Target: a density of 3.05 g/cm³ for BeO (wurtzite), within 0.01 g/cm³, set by strain along [0001] under uniaxial stress. Runs use PBEsol in Quantum ESPRESSO 7.5. Calculations are available only at -3, -1.5, 0, +1.5 and +3 %.

First run: 0 %, with 3.02 g/cm³. The value so far is too low. Since stretching a crystal usually lowers its density, the next setting is -3 %, which gives 3.08 g/cm³. The last two runs, joined by a straight line, reach the target at about -1.5 %. The run at -1.5 %, the nearest setting, yields 3.05 g/cm³. The result is within the tolerance, so the search stops here, after three runs.